## Biaxial strain in the (100) plane as a means of fixing the volume per atom of Sb2Te3 (Pnma)

Aim: to find the biaxial strain in the (100) plane at which the volume per atom of Sb2Te3 (Pnma) reaches 32.445 Å³, within 0.040 Å³. Method: LDA calculations in CP2K 2026.2. The protocol allows calculations at 0, +1, +2 and +3 % and at no intermediate or further settings.

Starting at +1 %, the calculation yields 32.228 Å³. At this stage the result is too low, and stretching a crystal usually gives it more volume. Setting +3 % is therefore run next. It gives 32.737 Å³.

Drawing a straight line through the two latest results puts the target near +1.9 %, so the next run is at +2 %. It gives 32.473 Å³. With this result inside the tolerance, the search is concluded.

The runs described above are listed below in the order in which they were carried out.

```
strain (%)  volume per atom (Å³)
1                         32.228
3                         32.737
2                         32.473
```